**The longitudinal speed of sound of crystals of space group P3m1 that contain iridium: locating a target value**

The task is to find, among 11 crystals of space group P3m1 that contain iridium, a crystal whose longitudinal speed of sound is 4.91 km/s. A deviation of 0.05 km/s is allowed. The calculations use PBEsol in the unnamed plane-wave code, one crystal after another. The table lists the mean nearest-neighbour distance for each candidate. These values come from earlier calculations.

\begin{tabular}{lr}
\hline
candidate & mean nearest-neighbour distance (Å) \\
\hline
AlCuIrRu & 2.57 \\
AgRhIr2 & 2.68 \\
Al6Cu3Ir & 2.46 \\
Cu2AgIr & 2.57 \\
CuPtIrRu & 2.62 \\
Pt2RhIr & 2.68 \\
NiIrRu2 & 2.56 \\
Cu2RhIr & 2.57 \\
AlCuAgIr & 2.56 \\
AgIrRuMo & 2.67 \\
AlCuIr2 & 2.58 \\
\hline
\end{tabular}

Among crystals of space group P3m1 that contain iridium, a larger mean nearest-neighbour distance mostly goes with a lower longitudinal speed of sound. This is known from earlier results, and it guides our choice. First we calculate AgIrRuMo. This gives 5.18 km/s. The value exceeds the target. Next is AgRhIr2, with a larger mean nearest-neighbour distance, namely 2.68 Å. The calculation gives 4.92 km/s. This crystal is the one we were looking for.